Out of 12 crystals that contain oxygen, which one has a mean nearest-neighbour distance of 1.4013 Å, to within 0.0400 Å? I calculated the candidates one by one with r2SCAN+D3(BJ) in GPAW. The table below lists the mean atomic mass of each candidate, which is known in advance.

| candidate | structure | mean atomic mass (u) |
|---|---|---|
| Sr3MgO | Pm-3m | 60.6 |
| MgO | zinc blende | 20.2 |
| SiO2 | P6_322 | 20.0 |
| MnC2O6 | P2_1/c | 19.4 |
| CaPbO2 | P-6m2 | 69.8 |
| ZnO | P4_2/mnm | 40.7 |
| SnO2 | P6_3mc | 50.2 |
| ZnBeO2 | P3m1 | 26.6 |
| InAuO | Cmme | 109.3 |
| CO2 | P6_322 | 14.7 |
| NbAgSe2O7 | Cmcm | 42.8 |
| H2O | P4_2nm | 6.0 |

Among crystals that contain oxygen, the earlier results show a trend: a higher mean atomic mass mostly comes with a larger mean nearest-neighbour distance. This tells us where to look.

1. I started with MgO, whose mean nearest-neighbour distance comes out as 1.9717 Å.
2. This is too high. Going to a lower mean atomic mass leads to H2O, at 6.0 u, which gives 0.9814 Å.
3. From a straight line through the two most recent results, the target should sit at a mean atomic mass of about 12.0 u. The best match left is CO2 at 14.7 u, giving 1.3760 Å.

With this result the crystal counts as a match for 1.4013 Å, and no further candidates need to be checked.